**A density of states near the Fermi level target and a screen of crystals of space group Cmcm that contain copper**

Here the task is to pick, out of 9 crystals of space group Cmcm that contain copper, one whose density of states near the Fermi level is 0.339 states/eV per atom, within 0.030 states/eV per atom. Each candidate is run separately with PBEsol in VASP 6.6.1. For each candidate, the mean nearest-neighbour distance is available from earlier calculations:

| candidate | mean nearest-neighbour distance (Å) |
|---|---|
| TiCu | 2.56 |
| SrCuO2 | 2.03 |
| BaCuO2 | 2.06 |
| CaCuO2 | 1.99 |
| Cu2Pt | 2.58 |
| Al2Cu | 2.67 |
| MgAl2Cu | 2.52 |
| Cu | 2.43 |
| ScCu | 2.65 |

Among crystals of space group Cmcm that contain copper, a larger mean nearest-neighbour distance mostly goes with a higher density of states near the Fermi level, at least in earlier results. That is a useful guide here. A first run on SrCuO2 yields 0.170 states/eV per atom. With the last result too low, Cu follows (mean nearest-neighbour distance 2.43 Å, which is larger), and it gives 0.294 states/eV per atom. Based on a straight line through the previous two results, a mean nearest-neighbour distance of about 2.58 Å should do it. That makes Cu2Pt (2.58 Å) the best choice left, and it gives 0.309 states/eV per atom. It falls within the tolerance, so the crystal has been found.